Finding the biaxial strain in the (001) plane that gives TaNb3AsP3 (Cm) the wanted mean nearest-neighbour distance

Goal: find the biaxial strain in the (001) plane that brings the mean nearest-neighbour distance of TaNb3AsP3 (Cm) to 2.537 Å within 0.001 Å, using PBEsol calculations in GPAW. I can run the calculation at 0, +1, +2 and +3 % and at no other setting.

At +3 % the result is 2.543 Å. It is known that stretching a crystal usually moves its atoms apart. The value I have is too high, so I stepped to +1 % on the appropriate side and obtained 2.531 Å. From the last two runs, a linear estimate points to about +2.0 %, so I chose +2 % as the nearest available setting. It gives 2.537 Å. That is within tolerance, so I stopped there.